**Finding the biaxial strain in the (0001) plane that gives InCuO2 (R-3m) a desired density**

This section seeks the biaxial strain in the (0001) plane at which InCuO2 (R-3m) attains a density of 6.26 g/cm³, to within 0.01 g/cm³, using r2SCAN as implemented in the unnamed code. Calculations are available only at 0, +0.75, +1.5 and +2.25 %, so the answer can be given only in terms of these settings.

The first run, at 0 %, gives 6.39 g/cm³. The value obtained so far is too high, and since stretching a crystal usually lowers its density, the next run was placed at +1.5 %, which gave 6.26 g/cm³. Since this agrees with the target of 6.26 g/cm³ within the tolerance, no further runs are needed.